# Finding the share of Ni replaced by Co that gives MnNi6Pt (Fm-3m) a chosen density of states near the Fermi level

For MnNi6Pt (Fm-3m), the aim is a density of states near the Fermi level of 1.403 states/eV per atom, within 0.010 states/eV per atom. The share of Ni replaced by Co is varied, and each setting is calculated with PBEsol in VASP 6.6.1. Runs can be carried out at 0, 33.3, 66.7, 83.3 and 100 %, and at no other setting.

Starting at 66.7 %, the calculation returns 1.264 states/eV per atom. This value is too low. One run does not show which way to move, so a second run is made at 33.3 %. It gives 1.257 states/eV per atom. The value moved away from the target. A run on the opposite side, at 100 %, gives 1.403 states/eV per atom. With this value the target is reached within the tolerance. The search is complete.